The task is to find the strain along [0001] under uniaxial stress that brings the volume per atom of Mg14AgSb (P-6m2) to 21.489 Å³, within 0.030 Å³. Each run is a calculation with r2SCAN in VASP. Only the settings -2, -1, 0, +1 and +2 % can be computed. Values between them are not available.

At 0 %, the starting point, the value is 21.764 Å³. So far the result is too high. It is known that stretching a crystal usually gives it more volume. The search therefore moves to -1 %. The value there is 21.628 Å³.

A straight line through the two latest results suggests about -2.0 %. Since -2 % is the nearest setting, we run there. It gives 21.498 Å³. The result is close enough to 21.489 Å³. The search is complete after three runs.